One of 8 point defects in crystals that contain bismuth with a defect formation energy of 4.318 eV, within a tolerance of 0.100 eV, is sought. The candidates are calculated in turn with PBE, using CP2K. Earlier calculations provide the maximum shift of a host atom for every candidate. These values are collected in the following table.

| candidate | crystal structure | defect | max. shift of a host atom (Å) |
|---|---|---|---|
| PdPtBiSb | P3m1 | Sb vacancy, cell of 35 atoms | 0.28 |
| YPtBi | half-Heusler | Bi vacancy, cell of 23 atoms | 0.10 |
| InBi2SbTe6 | – | Te vacancy (site 5 of 6), sheet, cell of 19 atoms | 0.18 |
| BiSbTe2Se | – | Te vacancy (next to 1 Bi and 2 Sb), sheet, cell of 19 atoms | 0.20 |
| LiBiSe2 | R-3m | Li-on-Bi antisite, cell of 28 atoms | 0.25 |
| LiTi2BiO6 | Pmm2 | O vacancy (next to 2 Ti), cell of 29 atoms | 0.37 |
| GeBiSbTe4 | – | Ge vacancy, sheet, cell of 27 atoms | 0.25 |
| La2BiO2 | I4/mmm | La vacancy, cell of 24 atoms | 0.44 |

In earlier results for point defects in crystals that contain bismuth, the defect formation energy mostly rises with the maximum shift of a host atom, a larger maximum shift of a host atom going with a higher defect formation energy. This trend guides the selection. The first candidate is the Te vacancy in InBi2SbTe6, for which a defect formation energy of 1.070 eV is obtained. The value is too low. The next candidate is therefore the O vacancy in LiTi2BiO6, whose maximum shift of a host atom is larger, at 0.37 Å, and for which 4.311 eV is obtained. The target of 4.318 eV is met within the tolerance, and the search among the crystals ends here.